**Screening crystals that contain sodium for a target bulk modulus**

The task is to find which of 15 crystals that contain sodium has a bulk modulus of 43 GPa, within 3 GPa. The bulk modulus is calculated for one candidate at a time with MACE-MPA-0 in MACE.

The following table lists the mean nearest-neighbour distance for each candidate, taken from earlier calculations.

| candidate | mean nearest-neighbour distance (Å) |
|---|---|
| Na5Au3O4 (I4/mmm) | 2.20 |
| CsNaI2 (P-3m1) | 3.49 |
| NaNbO3 (R3c) | 2.02 |
| Na2ClF (P4/mmm) | 2.66 |
| NaLiFe2P2 (P4mm) | 2.41 |
| NaCuO (P4/mmm) | 2.04 |
| Na2NbSbO6 (R3) | 2.06 |
| Na2LiSbO4 (P-6m2) | 2.09 |
| NaScPBr (R3m) | 2.75 |
| NaHfCu3Se4 (P-43m) | 2.54 |
| KNaLi6Pb2O8 (P1) | 2.05 |
| NaLiFe4O6 (P-3m1) | 2.11 |
| CsNa2Sb (Heusler) | 3.50 |
| Na3P (ReO3 type) | 2.74 |
| NaLiV2Se4 (P2/m) | 2.66 |

The choice of candidate follows a trend from earlier results for crystals that contain sodium: where the mean nearest-neighbour distance is larger, the bulk modulus is mostly lower.

The search starts with Na2NbSbO6, which gives 69 GPa. With the value too high, NaLiFe2P2 follows, with a larger mean nearest-neighbour distance of 2.41 Å. It yields 50 GPa. Linear estimate from the last two results: a mean nearest-neighbour distance of about 2.54 Å. Nearest candidate left: NaHfCu3Se4, with 2.54 Å, giving 42 GPa. This crystal meets the target of 43 GPa, found after three runs.